This report tracks a search for the biaxial strain in the (001) plane that brings the maximum zone-centre phonon frequency without LO shift of GeSnC14 (P-4m2) to 1200.88 cm⁻¹ within 2.00 cm⁻¹, using PBE in the unnamed plane-wave code. The available settings are limited to -1, -0.5, 0, +0.5 and +1 %.

Run 1 at 0 % gives 1186.25 cm⁻¹. This is too low, and one run does not show which way to go, so a second run follows at -0.5 %. It gives 1193.75 cm⁻¹. A linear estimate from the last two runs puts the target near -0.98 %. We run at -1 %, the closest available setting, and get 1201.15 cm⁻¹. That lies within tolerance of the target of 1200.88 cm⁻¹. The search ends after three runs.